We search 15 crystals that contain aluminium for a minimum direct gap of 1.2 eV, within 0.1 eV, using PBEsol+D3(BJ) calculations in GPAW, one candidate after another. Structures were not relaxed with the method used here but earlier, with PBEsol. The following table gives the mean atomic mass, which is known in advance for all candidates:

```
candidate  structure  mean atomic mass (u)
AlGaInN3        Imm2                  42.3
AlIn2N3           Cm                  49.8
AlCuCl4        P-42c                  38.7
AlHO2           Pnma                  15.0
Al2AsP        Pmn2_1                  40.0
Al2SbAs          R3m                  62.7
Al2InSb3        P3m1                  89.0
Al2GaAsP2       P3m1                  43.4
GaAlSb2         P3m1                  85.1
AlGaInP3        Imm2                  50.7
Al3InAs3P         Cm                  56.4
Al4SbAs2P         Pm                  51.3
AlGa2InS6         R3                  47.4
AlGaIn2S6      P-6m2                  51.9
Ga3AlN4           Cm                  36.5
```

For crystals that contain aluminium, the mean atomic mass and the minimum direct gap mostly move in opposite directions in earlier results, with a higher mean atomic mass going with a smaller minimum direct gap. The choice below follows this.

First, GaAlSb2 is calculated, giving 0.2 eV.

The result is too low, so the search moves to a lower mean atomic mass. For Al2SbAs, with 62.7 u, the value is 0.4 eV.

Too low. A lower mean atomic mass is needed, so AlGaIn2S6 (51.9 u) is next, giving 0.4 eV.

That is too low, so the next candidate should have a lower mean atomic mass: AlGaInN3, with 42.3 u. It gives 1.2 eV.

This crystal matches the target of 1.2 eV within the tolerance, so it is the one we were looking for.